Among 9 crystals that contain ruthenium, a crystal is sought whose formation energy lies within 0.0500 eV/atom of -0.3405 eV/atom. The formation energy is obtained candidate by candidate from PBEsol calculations in Quantum ESPRESSO 7.5.

The mean atomic mass of each candidate is already known and is listed in the following table.

```
candidate	mean atomic mass (u)
Al3Ru (P-6m2)	45.5
Cr3RuCN3 (P3m1)	38.9
Co2Ag3Ru (P2/m)	90.4
TaNbCo2Ru2 (Imm2)	99.0
Ag2RhRu (P4/mmm)	104.9
KLaRuSnO6 (F-43m)	49.4
Al5Ni2IrRu2 (P4mm)	64.7
RuMoN2 (P-3m1)	56.3
Al2Ru (Fddd)	51.7
```

The choice among the candidates draws on earlier results for crystals that contain ruthenium, in which those with a higher mean atomic mass mostly also have a higher formation energy. The first candidate is Al3Ru, whose formation energy comes out as -0.1876 eV/atom. Because the result is too high, a candidate with a lower mean atomic mass followed, namely Cr3RuCN3 with 38.9 u. The calculated value is -0.3372 eV/atom. This identifies the crystal sought, and no further candidates need to be examined.